At which pressure does SrHfCu2Sb4 (P4mm) reach a lattice parameter c of 9.79 Å, within 0.02 Å? PET-MAD-S 1.6 calculations in UPET answer this. Runs are possible only at 0, 2, 4 and 6 GPa.

The first run, at 0 GPa, gives 10.22 Å. Pressure usually shortens the lattice parameters. With the value too high, the search moves to 2 GPa, which gives 10.05 Å.

Not far enough yet. Further on, at 4 GPa, the result is 9.91 Å. A linear estimate puts the target at about 5.7 GPa, so 6 GPa is next and gives 9.79 Å. The target of 9.79 Å is met within the tolerance, and the search stops here.